The task is to pick, from 9 crystals of space group I4/mmm, one with a transverse speed of sound of 2.50 km/s, allowing 0.04 km/s either way. The transverse speed of sound of each candidate is calculated with PBEsol in VASP, one at a time. The table below lists the volume per atom for each candidate, taken from earlier calculations.

```
candidate  volume per atom (Å³)
SrRu2As2                  19.09
Nb2Mo                     16.65
Sc3AlN4                   10.58
InNi2Cu                   12.77
LaRh2Si2                  17.13
TaNb6                     17.49
Zr2TaP3                   17.15
LaCo2Si2                  15.57
LaIr2Si2                  17.24
```

Among crystals of space group I4/mmm, earlier results show that the transverse speed of sound is mostly lower when the volume per atom is larger. This guided which candidate we tried.

The first candidate is Sc3AlN4, and its transverse speed of sound comes out as 6.21 km/s. Since we are above the target, we look for a larger volume per atom. For SrRu2As2 it is 19.09 Å³, and the result is 2.50 km/s. This crystal is therefore the one we set out to find, with 2.50 km/s as the target, and no further candidates needed checking.